Here, 12 crystals that contain tellurium are candidates. One of them should have a formation energy of −0.1575 eV/atom, within 0.0200 eV/atom. The candidates are calculated one by one with MACE-MPA-0+D3(BJ), using MACE 0.3.16. Earlier calculations give the following values of mean nearest-neighbour distance for the candidates.

```
candidate       structure  mean nearest-neighbour distance (Å)
Ga8Te3Se3S2          P3m1                                 2.47
Al4In4Te2Se3S3       P3m1                                 2.56
Al2TeO6          P4_2/mnm                                 1.91
GaIn3Te2Se2          P3m1                                 2.69
P2Te2Se              R-3m                                 2.69
Bi3SbTe6             R-3m                                 3.07
Ga2In2TeSe3          P3m1                                 2.60
Sb4AsTe4Br             Cm                                 2.92
Bi4AsTe4Cl           C2/m                                 3.05
ZnBe3Te2SeS            Cm                                 2.27
Mo2TeSe2S            P3m1                                 2.53
ZnTe             wurtzite                                 2.65
```

Among crystals that contain tellurium, a larger mean nearest-neighbour distance has mostly been found together with a higher formation energy. The choice of candidates is guided by this.

The first choice is Al4In4Te2Se3S3, with a result of −0.5114 eV/atom.

This is too low. So a crystal with a larger mean nearest-neighbour distance is taken next: GaIn3Te2Se2, with 2.69 Å. It gives −0.3743 eV/atom.

A linear estimate points to a mean nearest-neighbour distance of about 2.90 Å. Among the remaining crystals, Sb4AsTe4Br is closest (2.92 Å). For it, −0.1682 eV/atom is found.

With Sb4AsTe4Br, the target is reached: −0.1682 eV/atom. The search is complete after three runs.